### Strain normal to the plane of Nb2W2Mo (Cm) as a function of biaxial strain in the (001) plane

The aim is to find the biaxial strain in the (001) plane at which the strain normal to the plane of Nb2W2Mo (Cm) reaches −2.7 %, within 0.3 %. This is determined by calculations with PBEsol in SIESTA 5.4.2. Calculations are available only at the following settings: -3, -1.5, +1.5 and +3 %.

A first calculation is carried out at −3 %. It gives 3.9 %. At this stage the result is too high. It is known that a crystal that is stretched in a plane usually gets thinner across it. The search therefore moves to +1.5 %, where the calculated value is −1.4 %.

A straight line through the last two runs reaches the target at about +2.6 %. The nearest available setting is +3 %, which gives −2.7 %. As this lies within the tolerance, the search terminates here.

The table below lists each of the runs described above in the sequence in which they were carried out.

```json
[
  {"strain (%)": -3, "normal strain (%)": 3.9},
  {"strain (%)": 1.5, "normal strain (%)": -1.4},
  {"strain (%)": 3, "normal strain (%)": -2.7}
]
```